A target transverse speed of sound among crystals that contain fluorine

We searched 13 crystals that contain fluorine for a transverse speed of sound of 1.559 km/s (tolerance 0.050 km/s), calculating one candidate after another with CHGNet 0.3.0 in the chgnet package.

The mean atomic mass is already known for each candidate:

```
candidate	structure	mean atomic mass (u)
Na2NiF6	Fm-3m	24.3
Na2FeCoF6	C2/m	27.5
K2NaAlF6	Fm-3m	24.2
ZnSnPF	P4/mmm	58.5
K2NaInF6	Fm-3m	33.0
MnNF	Pmn2_1	29.3
CsMnF3	cubic perovskite	49.0
MnF2	rutile	31.0
ZnF2	Pbcn	34.5
K2NaScF6	Fm-3m	26.0
CuSnPF	P4/mmm	58.1
CsRbGeF6	F-43m	45.0
CsSnF3	cubic perovskite	61.7
```

For crystals that contain fluorine, earlier results show that a higher mean atomic mass mostly goes with a lower transverse speed of sound. The choice of candidate follows this.

Starting with CsMnF3, we obtain 2.124 km/s. Above the target, hence a higher mean atomic mass: CsSnF3, with 61.7 u, gives 1.532 km/s. That identifies the crystal sought, and no further candidates are needed.